At which thickness of a hydrogen-capped film with (10-10) faces does the electron affinity of SiC (wurtzite) reach 2.33 eV, within 0.03 eV? Calculations with PBEsol in GPAW 26.7.0 answer this. Calculations are available only at the following settings: 5.3, 8, 10.7 and 13.3 Å.

At 13.3 Å, the first calculation gives 2.47 eV.
Since the first run already sat at one end of the range of settings and its value was too high, the remaining candidates all lie on one side of it. Of these, 10.7 Å comes next, and it gives 2.35 eV.
This lies close enough to the target, and we stop here.